This search concerns ZnTe (zinc blende). We want its band gap to come to 1.481 eV, within 0.040 eV, by choosing the thickness of a film with (110) faces. Each setting is calculated with PBE in GPAW. The runs are limited to 4.4, 8.7, 13.1 and 17.5 Å.

A first run at 13.1 Å gives 1.564 eV.

The result is above the target. We do not yet know the direction. A second run at 17.5 Å gives 1.454 eV. The result agrees with 1.481 eV within the tolerance. The search ends after two runs.